One candidate at a time, the band gap is calculated with LDA in CP2K until one of 12 crystals of space group Cm gives 1.7 eV within 0.1 eV. All structures had been relaxed with PBE prior to the calculations.

Candidates with their known mean atomic mass:

| candidate | mean atomic mass (u) |
|---|---|
| ZnCd3Se2S2 | 78.1 |
| Al5In3N8 | 37.0 |
| Al3In5N8 | 47.9 |
| Al3GaO6 | 24.7 |
| Sc3Al2InN6 | 32.3 |
| Y2ScInN4 | 49.2 |
| Ge5Te4S | 90.6 |
| Cs4Sb3As2P | 107.8 |
| Ni2PI | 68.8 |
| YAlGa2N4 | 38.9 |
| Cs4Sb3P3 | 99.0 |
| MgCd3O4 | 53.2 |

The choice of candidate relies on earlier results for crystals of space group Cm, in which a higher mean atomic mass mostly came with a smaller band gap.

The first candidate, Ni2PI, gives 0.0 eV. Since the value is below the target, Al3GaO6 follows, with its lower mean atomic mass of 24.7 u. It gives 3.5 eV. Linear estimate from the last two results: mean atomic mass about 47.4 u. Closest remaining candidate Al3In5N8 (47.9 u) gives 0.8 eV. From a linear estimate the target lies at a mean atomic mass of about 40.2 u. YAlGa2N4, with 38.9 u, comes nearest of those left and gives 1.6 eV. That matches the target within tolerance. The search ends with this crystal.